Pressure and the density of Na2PtO6 (R-3)

The aim was to find the pressure at which the density of Na2PtO6 (R-3) reached 5.494 g/cm³, within 0.020 g/cm³. Each run was a PBE calculation in Quantum ESPRESSO. Only 0, 1.5, 3 and 6 GPa were available as settings for the runs.

The search began at 0 GPa, which gave 5.246 g/cm³. The last value was too low. The next setting, 1.5 GPa, was taken from the side indicated by the fact that pressure raises the density, and the run gave 5.371 g/cm³.

From the last two runs, a linear estimate placed the target near 3.0 GPa. The closest setting that could be used was 3 GPa, where the value was 5.484 g/cm³. The result matched the target of 5.494 g/cm³ within the tolerance, and no further runs were made.